**Which strain along [001] under uniaxial stress gives Sc3InN4 (Cmmm) the wanted uniaxial stress**

The uniaxial stress of Sc3InN4 (Cmmm) is to be brought to −3.57 GPa (tolerance 0.70 GPa) by varying the strain along [001] under uniaxial stress. Each run uses PBE in CP2K 2026.2. The calculations can be done at -2, -1, +1 and +2 % and at no other settings.

The first calculation, at +1 %, yields 3.36 GPa. With the value too high, −1 % is taken next, since more stretching needs more tensile stress. Obtained: −3.58 GPa. That meets the target −3.57 GPa within tolerance. Search stopped after two runs.